Search for a specified ionisation energy in films that contain magnesium

The aim is to find, among 12 films that contain magnesium, one whose ionisation energy equals 7.883 eV within 0.100 eV. Candidates are calculated one at a time with PBEsol, using GPAW 26.7.0. Values of band gap for all candidates, known from earlier calculations, are collected in the table below.

```
candidate         crystal structure                    film  band gap (eV)
MgV2O6(110)                    C2/m                  13.0 Å          2.207
NaMgAs(100)                  P4/nmm                  10.9 Å          0.745
MgZnCd2S4(11-20)               P3m1                  10.0 Å          2.055
MgS(11-20)                 wurtzite                  14.1 Å          3.360
MgSnO2(010)                  P2_1/m                   7.1 Å          1.726
Mg2PCl(11-20)                 P-6m2                   6.7 Å          1.586
MgGeSb2(11-20)                 P3m1                   4.4 Å          0.848
MgF2(001)                    rutile                  10.7 Å          6.087
Mg2CdO3(001)                      –  7 Å, Mg at the surface          1.257
MgSiAs2(11-20)                 P3m1                   4.0 Å          1.322
Mg2SiSnN4(100)                  I-4                  11.8 Å          0.193
MgTiBi2O6(11-20)                R-3                   5.6 Å          3.065
```

Earlier results for films that contain magnesium show that those with a larger band gap mostly have a higher ionisation energy. This guides the choice of candidates. Mg2CdO3(001) is calculated first and gives an ionisation energy of 4.796 eV. Being below the target, the result calls for a larger band gap. The next candidate, MgF2(001) at 6.087 eV, gives 7.821 eV. The search is thus complete after two runs, with this crystal as the result.